We search 15 crystals that contain tin for one with a minimum direct gap of 3.3 eV, within 0.1 eV, and calculate each candidate in turn with PBEsol+D3(BJ) in GPAW 26.7.0. The crystal structures used here are relaxed beforehand with PBEsol. Below, each candidate comes with its known mean atomic mass.

\begin{tabular}{lr}
\hline
candidate & mean atomic mass (u) \\
\hline
SnS2 (I-42d) & 60.94 \\
Mg2SiSnP4 (I-4) & 39.91 \\
SiGeSnSe6 (P2) & 77.03 \\
SnO2 (P1) & 50.24 \\
Mg2SiSnO6 (R3) & 29.14 \\
Mg2SiSnAs4 (I-4) & 61.89 \\
SnO2 (rutile) & 50.24 \\
Cs2SnPbCl6 (P4/mmm) & 80.44 \\
ZnCdSnTe3 (P3m1) & 113.22 \\
Li2SnO3 (Cmc2\_1) & 30.10 \\
ZnSnN2 (Pna2\_1) & 53.03 \\
Si3SnO8 (C2/m) & 27.58 \\
CsRbSnF6 (P3m1) & 50.12 \\
BeSnSeS (P3m1) & 59.69 \\
Cs2GeSnCl6 (P4/mmm) & 66.99 \\
\hline
\end{tabular}

The choice of candidates follows earlier results for crystals that contain tin, in which those with a higher mean atomic mass mostly show a smaller minimum direct gap. The first candidate is SnO2 (P1), and its minimum direct gap comes out as 2.5 eV. The value falls short, and Mg2SiSnP4 (mean atomic mass 39.91 u, which is lower) comes next, giving 1.6 eV. Mg2SiSnP4 moves the result away from the target, which shows the limits of the mean atomic mass as a guide. We need a higher result, so we take Si3SnO8, with a lower mean atomic mass of 27.58 u. The calculation gives 3.3 eV. So this crystal is the one we look for, found after three runs.